Identifying a crystal with a set density among crystals that contain selenium

Which of 14 crystals that contain selenium has a density of 4.16 g/cm³, within 0.10 g/cm³? We calculate density for one candidate at a time, at the LAK level with VASP.

Each candidate's mean atomic mass, available beforehand, is tabulated below.

```
candidate          mean atomic mass (u)
PbSe (rock salt)                 143.09
Cd2TeSe (P3m1)                   107.85
Na2MgSe2 (P-4m2)                  45.65
Mg3Cd3Se5S (P31m)                 69.76
Zn2SeS (P-4m2)                    60.45
MgZnSe2 (R3m)                     61.91
Sc2AsSe (R-3m)                    60.95
CaSe (rock salt)                  59.52
MgSe (wurtzite)                   51.64
Zn2TeSe (P-4m2)                   84.33
Mg2SeS (P3m1)                     39.91
Mg6Te5Se (C2/m)                   71.90
ZnHgSeS (R3m)                     94.25
BiPSe4 (Cmcm)                     92.64
```

Earlier results for crystals that contain selenium indicate that those with a higher mean atomic mass mostly have a higher density, which is used to guide the search. For CaSe, the first candidate, the calculated density is 3.69 g/cm³. A higher mean atomic mass is needed, and Mg3Cd3Se5S (69.76 u) is calculated next, returning 4.17 g/cm³. Matching the target of 4.16 g/cm³, this crystal is the one sought, found after two runs.